The strain normal to the plane of BAs (zinc blende) is to be brought to 1.18 %, within 0.20 %, by adjusting the biaxial strain in the (001) plane. Each setting is calculated with PBEsol using GPAW. Calculations are available only at the following settings: -3, -1.5, +1.5 and +3 %.

A first calculation at +1.5 % gives -0.80 %. Because a crystal that is stretched in a plane usually gets thinner across it, a value that is too low points the search towards -1.5 %, where the result is 0.79 %.

Continuing in the same direction, the next run is made at -3 %, and gives 1.58 %. Neither -3 % nor -1.5 %, which are neighbouring settings, gives a result within the tolerance, although the target of 1.18 % lies between their values. The better of the pair is -1.5 %, giving 0.79 %. Interpolating linearly, the target would be met at about -2.2 %.